Searching over the biaxial strain in the (010) plane for a wanted volume per atom of Cd4SiGeO8 (P2/m)

Here we search for the biaxial strain in the (010) plane that gives Cd4SiGeO8 (P2/m) a volume per atom of 11.71 Å³, to within 0.02 Å³. The calculations are done with rev-vdW-DF2, using CP2K 2026.2. We cannot choose any setting we like here. The only ones we can run are 0, +0.8, +1.6 and +2.4 %.

Our first calculation is at +1.6 %, and the result is 11.85 Å³.

Let us use what we know from physics. The current value is too high, and stretching a crystal usually gives it more volume. That points us toward +0.8 %, and the calculation gives 11.72 Å³. That result lies within the tolerance, and we can stop here. The search took two runs.